Here the candidates are 14 crystals of space group Imm2, and the target is a formation energy of −1.2914 eV/atom within 0.1000 eV/atom. We compute it with PBE in Quantum ESPRESSO for one crystal at a time.

As a guide we use the mean atomic mass, known for all candidates and listed below.

```
candidate	mean atomic mass (u)
Ga5Bi3P2	103.75
GeSn3C2	75.46
Si3SnO8	27.58
Zn6SnO7	44.50
SiSn8C	98.98
BaSrTi2O6	41.67
Mg7Te2Se2S3	48.53
MnZn2Te3	94.75
Si4Ge3Pb3	95.18
Si4GeSnC4	35.17
Si3Ge3Sn4	77.70
SiGe8C	62.11
Ga5Sb4N	84.97
HfTi4C2N3	43.60
```

Earlier results for crystals of space group Imm2 show that those with a higher mean atomic mass mostly have a higher formation energy. We use this to decide which candidate to try next.

The first calculation, for Si3Ge3Sn4, gives 0.1184 eV/atom.

The value exceeds the target, so Zn6SnO7, with a lower mean atomic mass of 44.50 u, comes next and gives −1.3095 eV/atom.

So this is the crystal we were looking for.